# Selecting from films that contain lithium by electron affinity

Which of 12 films that contain lithium has an electron affinity of 2.0 eV, within 0.1 eV? We calculate the electron affinity for one candidate at a time, with LDA in GPAW. The crystal structures come from an earlier relaxation with PBEsol. Earlier calculations give the band gap of each candidate. The table lists them.

| candidate | crystal structure | film | band gap (eV) |
|---|---|---|---|
| CaLiGaAs2(11-20) | P3m1 | 4.2 Å | 1.31 |
| Li2NbBiO6(11-20) | R-3 | 7.8 Å | 0.88 |
| Na2LiH3S3(100) | – | 11 Å, Li at the surface | 2.78 |
| Li3Ag2I5(110) | – | 10 Å, Ag at the surface | 1.59 |
| LiSbBr2F2(100) | Pmn2_1 | 5.9 Å | 2.22 |
| LiCuBr2(100) | Pmn2_1 | 6.0 Å | 2.25 |
| LiNbO3(11-20) | R3c | 10.3 Å | 3.08 |
| LiInO2(11-20) | R-3m | 4.8 Å | 1.14 |
| Na2Li3I5(110) | – | 10 Å, Na at the surface | 3.06 |
| LiGaO2(001) | P4_12_12 | 8.0 Å | 2.60 |
| Li4BrCl3(010) | C2/m | 9.1 Å | 4.58 |
| LiInTe2(11-20) | P3m1 | 6.8 Å | 1.11 |

Earlier data on films that contain lithium show a trend. Those with a larger band gap mostly have a smaller electron affinity. We let this trend guide the search.

The search begins with LiSbBr2F2(100), at an electron affinity of 4.1 eV. We need a lower value, so we move to a larger band gap. Li4BrCl3(010) has 4.58 eV and gives 2.0 eV. Target met: Li4BrCl3(010) yields 2.0 eV. This takes two runs.